Finding the biaxial strain in the (0001) plane that gives Ga2O3 (R-3c) a chosen minimum direct gap

We seek the biaxial strain in the (0001) plane at which Ga2O3 (R-3c) has a minimum direct gap of 3.09 eV, to within 0.04 eV. The answer comes from WC calculations run in FLEUR. Before these calculations, all structures had been relaxed with PBEsol. The accessible settings are limited to -3, -1.5, 0, +1.5 and +3 %.

At +3 %, the first calculation gives 2.24 eV. The opening run, at an outermost setting, returned a value below the target. All remaining candidates lie on one side of it. The search continues with +1.5 %, which gives 2.62 eV. The last two runs define a straight line that meets the target at roughly −0.4 %. The setting 0 % lies closest to this. It gives 2.92 eV. A straight line through the last two runs reaches the target at about −0.9 %. The nearest available setting is −1.5 %, which gives 3.10 eV. The target of 3.09 eV is thus met within the tolerance. The search ends after four runs.